**Finding the biaxial strain in the (001) plane that gives CsBr (rock salt) the right minimum direct gap**

To settle which biaxial strain in the (001) plane yields a minimum direct gap of 4.32 eV for CsBr (rock salt), within 0.01 eV, a series of PBE calculations was run in Quantum ESPRESSO. Runs are available at -4.5, -3, -1.5 and 0 % and at no other settings.

The first run, at -4.5 %, gives 4.41 eV.

The search began at the edge of the range, where the result turned out too high. That narrowed the options to settings on one side only, and the following run, with -1.5 %, gives 4.32 eV.

That falls inside the tolerance, which brings the search to a close.